The question is which of 11 films that contain oxygen has an electron affinity of 5.975 eV, within 0.100 eV. I calculate the electron affinity with PBEsol in Quantum ESPRESSO, one candidate at a time.

Here is the mean nearest-neighbour distance for each candidate, as known from earlier calculations.

```
candidate,crystal structure,film,mean nearest-neighbour distance (Å)
LaYO3(010),C2/m,5.7 Å,2.2252
MgZn5O6(10-10),P31m,4.9 Å,1.8924
HfO2(010),P2_1/c,10.4 Å,2.0249
Mg3Zn2O5(100),C2/m,4.3 Å,1.8876
GeO2(001),P4_12_12,12.6 Å,1.7317
KSbO2(001),C2/c,9.2 Å,2.1398
GaInO3(100),C2/m,19.1 Å,1.9062
ScZnAlO4(11-20),R3m,4.9 Å,1.8488
ScAlO3(11-20),R3c,5.1 Å,1.8809
MgZnO2(10-10),R-3m,3.5 Å,1.9792
ScAuO2(10-10),P6_3/mmc,13.9 Å,2.0339
```

For films that contain oxygen, earlier results show the electron affinity mostly falling as the mean nearest-neighbour distance rises. I use this to pick the next candidate.

The first candidate is Mg3Zn2O5(100), with an electron affinity of 4.058 eV.

Since the result lies below the target, I pick GeO2(001), whose mean nearest-neighbour distance is smaller at 1.7317 Å. It gives 5.946 eV.

It falls within the tolerance, so this crystal is the one, found after two runs.